The biaxial strain in the (0001) plane that brings the in-plane stress of Au3Pt2 (R-3m) to 3.8 GPa ± 0.5 GPa is sought, using MACE-MPA-0 in MACE. Runs are possible only at -2, -1, +1 and +2 %.

The first run, at −2 %, gives −6.1 GPa. The value is too low. Since more stretching needs more tensile stress, the next run uses −1 %, which gives −2.7 GPa. A straight-line estimate gives about +0.9 %. The nearest setting, +1 %, yields 2.1 GPa. From a straight line through the last two points, the target lies near +1.7 %. At +2 %, the nearest setting, the result is 3.8 GPa. This is close enough to 3.8 GPa. The search is complete.